### Which of the crystals that contain cobalt has the wanted Debye temperature

This search goes through 12 crystals that contain cobalt to find one with a Debye temperature of 294.16 K, within 5.00 K. Candidates are calculated one by one with EAM, using LAMMPS. Before choosing, we collect what is already known. Earlier calculations provide the mean nearest-neighbour distance for each candidate:

| candidate | structure | mean nearest-neighbour distance (Å) |
|---|---|---|
| Co3Cu | C2/m | 2.5051 |
| FeCoNi2 | R-3m | 2.5040 |
| Ti4CoNiCu2 | P4mm | 2.5819 |
| AlCoAg | P3m1 | 2.6828 |
| Co2NiPt5 | I4/mmm | 2.6576 |
| Co5Ni2Cu | P3m1 | 2.5018 |
| FeCo2Ni | P-6m2 | 2.5054 |
| Fe2Co6Ni6PdPt | I-42m | 2.5055 |
| Fe3Co2Ni6Pd | Pm | 2.4879 |
| Fe2Co3Pt3 | P4mm | 2.5001 |
| Fe3CoNi3 | Cm | 2.4887 |
| TiTaCo | P3m1 | 2.6681 |

To decide which candidate to try, we use what is known about crystals that contain cobalt. Earlier results show that those with a larger mean nearest-neighbour distance mostly have a lower Debye temperature.

Starting with Fe2Co3Pt3, we obtain 278.92 K.

This is too low, so the next candidate should have a smaller mean nearest-neighbour distance. We take Fe3Co2Ni6Pd, whose mean nearest-neighbour distance is 2.4879 Å. It gives 373.71 K.

The result is above the target. The next choice is a crystal with a larger mean nearest-neighbour distance: Fe3CoNi3, at 2.4887 Å. It gives 368.98 K.

The search ends here without a match. From the results so far and the rule that guided the search, the wanted crystal should have a mean nearest-neighbour distance between 2.4887 Å and 2.5001 Å. None of the untried candidates falls in that range. The closest result was that of Fe2Co3Pt3, at 278.92 K.